**Screening point defects in crystals that contain cadmium for a specified defect formation energy**

Aim: to find which of 11 point defects in crystals that contain cadmium has a defect formation energy of 4.30 eV, within 0.10 eV. The defect formation energy is calculated with SevenNet-0+D3(BJ) in SevenNet 0.13.0, one candidate at a time. Values of outward shift of the neighbours from earlier calculations are given for all candidates in the table below.

```
candidate    crystal structure                                               defect  mean outward shift of neighbours (Å)
CaCdSi2O6                 C2/c                         Cd vacancy, cell of 39 atoms                                 0.078
Cd3Hg2Se2S3                R3m          Se vacancy (next to 4 Cd), cell of 39 atoms                                −0.355
CdSe                  wurtzite                         Se vacancy, cell of 35 atoms                                −0.391
Zn3CdHg3Te7                R3m           Hg vacancy (site 3 of 3), cell of 41 atoms                                −0.428
Zn4CdS5                    R3m           Zn vacancy (site 4 of 4), cell of 29 atoms                                −0.106
Zn5CdO6                   P3m1            O vacancy (site 5 of 6), cell of 35 atoms                                −0.125
Cd3Hg3TeSe5               P3m1           Se vacancy (site 5 of 5), cell of 35 atoms                                −0.158
Cd3SeS2                   P3m1            S vacancy (site 4 of 4), cell of 35 atoms                                −0.172
Al2CdS4                    I-4                         Cd vacancy, cell of 34 atoms                                −0.215
ZnCdO2                     R3m  O vacancy (next to 1 Cd and 3 Zn), cell of 27 atoms                                 0.051
CdF2                  fluorite                         Cd vacancy, cell of 23 atoms                                 0.193
```

The choice is guided by earlier results for point defects in crystals that contain cadmium: in most of them, a larger outward shift of the neighbours is accompanied by a higher defect formation energy.

Candidate 1: the Cd vacancy in CdF2. Result: 7.30 eV. The result exceeds the target. The next candidate therefore has a smaller outward shift of the neighbours: the Se vacancy in Cd3Hg3TeSe5 (−0.158 Å), which gives 1.41 eV. The last two results, taken on a straight line, point to an outward shift of the neighbours of about 0.014 Å. The next candidate is therefore the O vacancy in ZnCdO2 (0.051 Å), giving 3.51 eV. Joining the two latest results by a straight line places the target near an outward shift of the neighbours of 0.130 Å. The Cd vacancy in CaCdSi2O6, with 0.078 Å, is the nearest remaining candidate and yields 4.92 eV. No crystal was found to meet the target of 4.30 eV. According to the rule governing the search and the values obtained so far, the required outward shift of the neighbours lies between 0.051 Å and 0.078 Å, and none of the untried candidates lies within that span. Closest recorded value: 4.92 eV, for the Cd vacancy in CaCdSi2O6.